This memo tracks a search over 9 crystals that contain tellurium. Target mean nearest-neighbour distance: 2.6274 Å, within 0.0200 Å. Runs use r2SCAN in VASP, one crystal at a time.

Candidates and their known mean atomic mass:

```
candidate,structure,mean atomic mass (u)
In2Cu2TeS3,C2,72.56
Cd4Te2SeS,P4/mmm,101.98
Zn3CdTeSeS2,Cm,72.41
FeTe2,Pnnm,103.68
Ga2Cu2TeS3,C2,61.29
Mg3ZnTe4,Cmmm,81.09
Nb2Pd3Te8,Pbam,117.37
W5Te8,C2/m,149.23
CdPb2Te2Se,I4/mmm,143.50
```

For crystals that contain tellurium, earlier results show a trend: those with a higher mean atomic mass mostly have a larger mean nearest-neighbour distance. The search uses this.

1. First candidate: In2Cu2TeS3. Its mean nearest-neighbour distance is 2.3935 Å.
2. The result is below target. We move to a higher mean atomic mass and pick FeTe2 (103.68 u). Result: 2.5519 Å.
3. The last two results, on a straight line, point to a mean atomic mass of about 118.51 u. Nb2Pd3Te8 (117.37 u) is nearest and gives 2.6551 Å.

Summary after three runs: the wanted crystal should have a mean atomic mass from 103.68 u to 117.37 u. This estimate comes from the results and the search rule. No remaining candidate fits the interval. The best result was 2.6551 Å, for Nb2Pd3Te8.